We are looking for a crystal among 11 crystals that contain niobium whose longitudinal speed of sound is 6.809 km/s, to within 0.090 km/s. Each candidate is calculated with PET-MAD-S 1.6 in UPET, one after the other.

The mean atomic mass is already known for each candidate and is listed in the table below.

| candidate | mean atomic mass (u) |
|---|---|
| Zr2Nb2CN3 (R-3m) | 53 |
| Ta2Nb2CN3 (Cmmm) | 75 |
| Ta2Nb3C2N3 (Amm2) | 71 |
| Ta2NbWSe8 (P2/m) | 106 |
| TaNbP2 (P-6) | 84 |
| NbP (I4_1md) | 62 |
| HfNbW2Mo2 (Imm2) | 138 |
| Nb6AlAs (Pm-3) | 82 |
| HfTiNbN3 (P3m1) | 60 |
| NbW2Mo (Pm) | 139 |
| Ta3NbC4 (Cmmm) | 85 |

Among crystals that contain niobium, a higher mean atomic mass has mostly gone together with a lower longitudinal speed of sound in earlier results. That trend helps decide which candidate to try next.

1. For the first candidate, Zr2Nb2CN3, the result is 7.517 km/s.
2. The result is above the target, which points to a crystal with a higher mean atomic mass. Next is Ta2Nb3C2N3 (71 u), giving 6.871 km/s.

This crystal is the one we were looking for, so the search stops here.